Finding the strain along [1-100] under uniaxial stress that gives MgZn5O6 (P3m1) a chosen volume per atom

The aim here is to find the strain along [1-100] under uniaxial stress that gives MgZn5O6 (P3m1) a volume per atom of 11.732 Å³, within 0.003 Å³. All runs use rigid-ion Morse, in LAMMPS. The calculations cover only the settings -3, -1.5, 0, +1.5 and +3 %.

The first run, at 0 %, gives 11.699 Å³.

So far the value is too low. It is known that stretching a crystal usually gives it more volume. The search therefore moves to +1.5 %, which gives 11.725 Å³.

The result moved the right way, not far enough. The search goes on to +3 %, which gives 11.741 Å³.

The best available setting is +1.5 %, with 11.725 Å³. It is not within the tolerance of the target, 11.732 Å³. The target falls between the results of the neighbouring settings +1.5 % and +3 %. Interpolating linearly between them gives about +2.2 %.

All runs described above are collected in the following table. They appear in the order of calculation.

```
strain (%)	volume per atom (Å³)
0	11.699
1.5	11.725
3	11.741
```